# The refractive index of crystals of the CdI2 type and a search for a chosen value

We are looking for a crystal among 8 crystals of the CdI2 type whose refractive index is 2.077 to within 0.030. The refractive index is calculated for one candidate after another, using PBE+D3(BJ) in Quantum ESPRESSO. Earlier calculations already give the minimum direct gap of each candidate, as listed in the following table.

| candidate | minimum direct gap (eV) |
|---|---|
| PbI2 | 2.19 |
| SiS2 | 1.97 |
| BaCl2 | 5.08 |
| CdCl2 | 3.60 |
| CaBr2 | 4.66 |
| MgBr2 | 4.37 |
| MgCl2 | 5.55 |
| BaI2 | 3.92 |

For crystals of the CdI2 type, earlier results show that the minimum direct gap and the refractive index mostly move in opposite directions, so that a larger minimum direct gap goes with a lower refractive index. We used this trend to pick the next candidate. First we calculate BaI2, which gives 1.870. That lies below the target, so we move to CdCl2, which has a smaller minimum direct gap of 3.60 eV. The calculation gives 1.878. The result is below the target. Following the rule of thumb, we turn to a smaller minimum direct gap and try PbI2 (2.19 eV), which gives 2.516. At this point the search comes to an end. The rule and the results so far call for a minimum direct gap between 2.19 eV and 3.60 eV, but every candidate still untried lies outside that range. The closest value obtained was 1.878, for CdCl2.